## Adjusting the biaxial strain in the (0001) plane to obtain a chosen density for Si3C2 (R3m)

The question addressed by these rev-vdW-DF2 calculations in VASP 6.6.1 is at which biaxial strain in the (0001) plane the density of Si3C2 (R3m) equals 3.14 g/cm³, within a tolerance of 0.01 g/cm³. Only the settings -4.5, -3, -1.5 and 0 % were available for the runs.

At −4.5 %, the first calculation gives a value of 3.23 g/cm³. At this point the result is too high. It is known that stretching a crystal usually lowers its density. This points the search toward −1.5 %, where the value is 3.08 g/cm³. According to a straight line through the previous two runs, the target lies at about −2.7 %. At −3 %, the setting closest to this, the calculation gives 3.14 g/cm³. The result lies within the tolerance, and the search is complete after three runs.